**Which of the crystals of three elements has the wanted mean nearest-neighbour distance**

I search 11 crystals of three elements for a mean nearest-neighbour distance of 1.9512 Å, allowing 0.0300 Å. One candidate at a time, I compute the mean nearest-neighbour distance with PET-MAD-S 1.6 in UPET. The mean atomic mass of each candidate is already known and listed below.

| candidate | structure | mean atomic mass (u) |
|---|---|---|
| GaIn3P4 | Pm-3m | 67 |
| Pt2SiGe | P2_1/m | 123 |
| YAlSe3 | R-3c | 71 |
| HfSiC2 | P6_3mc | 58 |
| SnSiO4 | Pmn2_1 | 35 |
| In4Sb3As | Cm | 112 |
| LiBiO3 | R-3c | 53 |
| WMo3N4 | P-3m1 | 66 |
| In2SbN | Pmn2_1 | 91 |
| KAsF6 | R-3 | 29 |
| Cs2BrF | R-3m | 91 |

In earlier results for crystals of three elements, the mean nearest-neighbour distance is mostly larger when the mean atomic mass is higher. This tells me which candidate to try. I begin with KAsF6 and get a mean nearest-neighbour distance of 1.8799 Å. To bring the value up I need a higher mean atomic mass, so I calculate SnSiO4 (35 u) and find 1.8551 Å. With SnSiO4 I went further from the target, contrary to the rule of thumb. The mean atomic mass alone does not decide the matter, and I go on. To bring the value up I need a higher mean atomic mass, so I calculate LiBiO3 (53 u) and find 1.9425 Å. This is the crystal I was looking for, found after three runs.